### Search over share of Si replaced by Ge for a chosen volume per atom of Pd2Si (P-62m)

A volume per atom of 15.321 Å³, within 0.050 Å³, is targeted for Pd2Si (P-62m) by varying the share of Si replaced by Ge. All runs were made in MACE with MACE-MPA-0. The available settings are limited to 0, 33.3, 66.7 and 100 %.

The first run, at 0 %, gives 14.458 Å³. The first run was made at an extreme of the available settings, and its result was too low. Only settings on one side therefore remain, so 66.7 % was tried next. This gave 15.202 Å³. The last step went the right way but not far enough, so 100 % is tried next. It gives 15.474 Å³. The search ends without a match. The settings 66.7 % and 100 % are neighbours and bracket the target of 15.321 Å³, yet both results lie outside the tolerance. 66.7 % comes closest, giving 15.202 Å³, and linear interpolation places the target at about 81 %.